This entry tracks a search for the pressure that brings the lattice parameter b of W3MoO12 (Cm) to 10.841 Å, within 0.010 Å, using CHGNet 0.3.0 calculations in the chgnet package. Calculations are available only at the following settings: 0, 2.5, 5 and 10 GPa.

The first run, at 0 GPa, gives 10.916 Å. The value so far is too high. Since pressure usually shortens the lattice parameters, the next setting to try is 5 GPa, which gives 10.796 Å. A straight-line estimate through the last two runs lands at about 3.1 GPa. Since 2.5 GPa is the nearest available setting, that was run next, giving 10.847 Å. The search is finished: the result lies within the tolerance, reached in three runs.